The target is a band gap of 2.72 eV ± 0.02 eV for TeSeO6 (R-3). The required strain along [0001] under uniaxial stress is found from N12-SX runs in VASP 6.6.1. Structures were relaxed beforehand with r2SCAN. Calculations are available only at -1.2, 0, +1.2 and +2.4 %.

We begin at 0 % and obtain 2.64 eV. The result lies below the target. To find the direction, we calculate at +1.2 % and obtain 2.53 eV. The linear estimate is about −0.9 %. Its nearest available setting, −1.2 %, returns 2.73 eV. This is within tolerance of the target, and no further runs are needed.